Tuning the volume per atom of YAlN2 (P3m1) by biaxial strain in the (0001) plane

The study seeks the biaxial strain in the (0001) plane at which YAlN2 (P3m1) has a volume per atom of 13.776 Å³, within 0.020 Å³. We run PBEsol in VASP to find it. Runs are available at -2.4, -1.6, -0.8 and 0 % and at no other setting.

The first run, at 0 %, gives 14.000 Å³.

With the value too high, the study turns to the side that the physics favours, because stretching a crystal usually gives it more volume. It runs -0.8 % and obtains 13.900 Å³.

Drawing a straight line through the last two results places the target near -1.79 %. We take -1.6 %, the nearest setting we can use, and obtain 13.786 Å³.

The result lies within the tolerance, which ends the search after three runs.